Screening of crystals of three elements for a target value of formation energy

Among 8 crystals of three elements, a crystal with a formation energy of −2.3345 eV/atom ± 0.1000 eV/atom is sought. Candidates are calculated one after another using Quantum ESPRESSO at the PBEsol level. The table below lists the mean nearest-neighbour distance of the candidates, as determined in earlier calculations.

```
candidate,structure,mean nearest-neighbour distance (Å)
LiAsF6,R-3,1.805
CuAgSn,I4mm,2.739
CsNa3O2,C2/m,2.366
YTaO4,P2/c,1.977
Mn2InSb,P-6m2,2.651
WMo2N3,Cmc2_1,2.154
Ga7SbAs6,I-4m2,2.472
Sc3Ga2N5,Immm,2.148
```

In earlier results for crystals of three elements, the mean nearest-neighbour distance and the formation energy mostly rise together: a larger mean nearest-neighbour distance goes with a higher formation energy. This trend is used in selecting the next candidate.

The search begins with Sc3Ga2N5, giving −1.3237 eV/atom.

Since the value was above the target, LiAsF6 was tried next, with a smaller mean nearest-neighbour distance of 1.805 Å. The result was −2.3485 eV/atom.

The target of −2.3345 eV/atom is thereby met within the tolerance, and this crystal is identified as the one sought.